This search concerns AlAgO2 (Pna2_1). We want the biaxial strain in the (010) plane at which its in-plane stress is -1.31 GPa, within 0.30 GPa. All runs use WC in SIESTA 5.4.2. Pick the setting from this list: -2.4, -1.2, +1.2 and +2.4 %. Other values cannot be run.

Run 1 is at -2.4 %. We get -2.88 GPa. The value so far is too low. Since more stretching needs more tensile stress, we move to -1.2 %. It gives -1.49 GPa. We are close enough to -1.31 GPa now, so we stop. In total we made two runs.